## Finding a target Young's modulus among crystals that contain hafnium

Among 12 crystals that contain hafnium, we look for a Young's modulus of 191.55 GPa, within 8.00 GPa. Calculations with MACE-MPA-0 in MACE test the candidates one after another.

The volume per atom of every candidate is known from earlier calculations. Here they are.

<table>
<tr><th>candidate</th><th>volume per atom (Å³)</th></tr>
<tr><td>ScHfTaO6 (P4_2nm)</td><td>12.377</td></tr>
<tr><td>HfTiCN (R-3m)</td><td>11.095</td></tr>
<tr><td>Zr2Hf2N3 (R3m)</td><td>13.598</td></tr>
<tr><td>CsLaHf2O6 (P4/mmm)</td><td>14.489</td></tr>
<tr><td>HfVAlC (P-6m2)</td><td>14.255</td></tr>
<tr><td>Hf3Sb2S3 (P-62m)</td><td>22.460</td></tr>
<tr><td>HfSiGe2Sn4O16 (Fmmm)</td><td>11.272</td></tr>
<tr><td>Hf6GaPb (Pm-3)</td><td>21.325</td></tr>
<tr><td>HfSn3Te8 (R-3m)</td><td>34.775</td></tr>
<tr><td>SrHfO2 (R3m)</td><td>17.946</td></tr>
<tr><td>Ce2HfO6 (Immm)</td><td>12.679</td></tr>
<tr><td>Hf3GeO8 (P2/m)</td><td>11.991</td></tr>
</table>

The choice is guided by earlier results. In crystals that contain hafnium, a larger volume per atom mostly comes with a lower Young's modulus. For ScHfTaO6, the first candidate, the calculation gives 250.99 GPa. That is too high. So a crystal with a larger volume per atom comes next: CsLaHf2O6, whose volume per atom is 14.489 Å³. It gives 228.55 GPa. Linear estimate: volume per atom near 17.971 Å³. Of the remaining crystals, SrHfO2 is closest (17.946 Å³). The calculation gives 62.15 GPa. After three runs, no match has turned up. The guiding rule, together with these results, places the wanted volume per atom between 14.489 Å³ and 17.946 Å³. No candidate left to try lies inside that window. Of all the crystals computed, CsLaHf2O6 came nearest, with 228.55 GPa.